For Zn5TeSe3S (Imm2), the biaxial strain in the (001) plane is varied until the volume per atom equals 23.15 Å³ within 0.03 Å³. Each run is a Stillinger-Weber calculation in LAMMPS. The accessible settings are limited to -1.6, -0.8, 0, +0.8 and +1.6 %.

At 0 %, the first result is 23.45 Å³. Value so far: too high. Known behaviour: stretching a crystal usually gives it more volume. Next setting: -1.6 %, result 23.13 Å³.

The target of 23.15 Å³ is met within tolerance, and the search stops here. Interpolated between runs, the value would be exactly 23.15 Å³ at roughly -1.500 %.